**Control of transverse strain in Ti2O3 (R-3c) by strain along [11-20] under uniaxial stress**

The task is to find the strain along [11-20] under uniaxial stress at which Ti2O3 (R-3c) has a transverse strain of 0.37 %, to within 0.03 %. Calculations with PET-OMat-S, run in UPET 0.3.1, are used for this. For this question, the available settings are -1, -0.5, +0.5 and +1 % only.

The search starts at +1 %. The result there is −0.35 %. So far the value is too low. It is known that a crystal that is stretched in one direction usually shrinks across it. The search therefore moves to +0.5 %, with the result −0.17 %. The last two results, joined by a straight line, meet the target at about −1.00 %. At −1 %, the available setting closest to this, the result is 0.35 %. Since this value is within the tolerance, no further run is needed. In total, the search took three runs.